We seek the biaxial strain in the (010) plane at which Ba2HfTiO6 (Pmm2) has an in-plane stress of 6.08 GPa, within 0.70 GPa. The calculations use PBEsol in VASP 6.6.1. The available settings are -3, -1.5, +1.5 and +3 %. No others can be used.

The first run is at -3 %. It gives -11.50 GPa. The value so far is too low. We know that more stretching needs more tensile stress. The next setting is therefore +1.5 %. It gives 4.25 GPa. The value moved toward the target but fell short of it. We go further, to +3 %. The result is 7.65 GPa. No available setting meets the target of 6.08 GPa. It falls between the results for +1.5 % and +3 %. These two settings are neighbours. Neither is close enough. The nearer one is +3 % at 7.65 GPa. Linear interpolation puts the target near +2.3 %.